Searching crystals of space group C2/m for a given density

Let's find a crystal among 13 crystals of space group C2/m whose density is 16.4 g/cm³, within 0.3 g/cm³. We run VASP with PBEsol on one candidate at a time. We don't have to calculate the mean atomic mass. It is already known for all candidates:

| candidate | mean atomic mass (u) |
|---|---|
| Be3CdF8 | 24.3 |
| Sc2Al3InN6 | 30.8 |
| ZrHfMo4O16 | 41.3 |
| Hf2Ti5N7 | 49.6 |
| RbKTa2O6 | 58.2 |
| Cr3SnO8 | 33.6 |
| Zn13Cr | 64.4 |
| TaNb3V2C6 | 52.8 |
| NaLiMo2O4 | 35.7 |
| Na4NiPdAs4 | 55.7 |
| Co2PtIr | 126.3 |
| Mn2CuIr | 91.4 |
| Zr4Nb3N7 | 53.0 |

Earlier results for crystals of space group C2/m show that those with a higher mean atomic mass mostly have a higher density, and we use this to guide the choice.

First up is Zn13Cr, with a density of 7.5 g/cm³. As the result falls short of the target, Co2PtIr, with a higher mean atomic mass of 126.3 u, is calculated next and gives 16.4 g/cm³. So this crystal is the one we wanted, and we are done.